Among 11 films with (001) faces, we look for one with an ionisation energy of 6.322 eV, to within 0.100 eV. Candidates are calculated one after another with HSE06@PBE in GPAW. Before these calculations, all structures were relaxed with a different method, PBE. Table: band gap for each candidate, taken from earlier calculations.

| candidate | crystal structure | film | band gap (eV) |
|---|---|---|---|
| MgO(001) | Pm-3n | 9.4 Å | 2.07 |
| MgGeO3(001) | C2/c | 7.7 Å | 3.52 |
| MgTa2O6(001) | P4_2/mnm | 18.5 Å | 4.71 |
| PbSe(001) | rock salt | 18.6 Å | 1.22 |
| KF(001) | rock salt | 10.8 Å | 7.10 |
| SiGe4(001) | C2/m | 11.0 Å, H-capped | 1.83 |
| CaO(001) | rock salt | 14.5 Å | 4.32 |
| KI(001) | rock salt | 10.8 Å | 4.81 |
| ZrHfO4(001) | P2_1 | 15.9 Å | 4.23 |
| SiGe(001) | Pmma | 16.8 Å, H-capped | 1.42 |
| SnF2(001) | P4_12_12 | 10.6 Å | 4.37 |

For films with (001) faces, earlier results link band gap and ionisation energy: where the band gap is larger, the ionisation energy is mostly higher. This trend guides the choice.

1. First comes PbSe(001), whose ionisation energy is 4.780 eV.
2. The value falls short of the target. A crystal with a larger band gap is next, ZrHfO4(001) with 4.23 eV, and it gives 5.552 eV.
3. Below the target: the next choice is KI(001), with a larger band gap of 4.81 eV, giving 6.388 eV.

This crystal is the one sought, and the search ends.